Here we search among 12 crystals of space group I-4m2 that contain phosphorus for one with a minimum optical phonon frequency of 76.02 cm⁻¹, within 2.00 cm⁻¹. Each candidate is calculated in turn with PET-OMAD-S in UPET. Earlier calculations provide the bulk modulus of every candidate. We collect them in the following table.

| candidate | bulk modulus (GPa) |
|---|---|
| Ga5SbAs2P2 | 65.47 |
| Al2InSbP2 | 64.99 |
| AlIn2Sb2P | 50.56 |
| Al2BAsP2 | 95.66 |
| Ga3SbP2 | 65.56 |
| In2BSb2P | 62.25 |
| AlIn2AsP2 | 66.34 |
| B7PN6 | 318.38 |
| Al2GaAs2P | 70.97 |
| InB2P3 | 116.30 |
| AlIn2As2P | 61.57 |
| Al2In3P5 | 72.09 |

For crystals of space group I-4m2 that contain phosphorus, earlier results suggest that the minimum optical phonon frequency is mostly higher where the bulk modulus is higher. We let this guide the search.

Starting with InB2P3, we get 97.74 cm⁻¹.

That is too high, so next comes a crystal with a lower bulk modulus: Al2BAsP2, whose bulk modulus is 95.66 GPa. It gives 94.46 cm⁻¹.

The value is too high. Al2GaAs2P has a lower bulk modulus, namely 70.97 GPa, so it comes next, giving 75.97 cm⁻¹.

So Al2GaAs2P is the crystal we were looking for, with 75.97 cm⁻¹, found after three runs.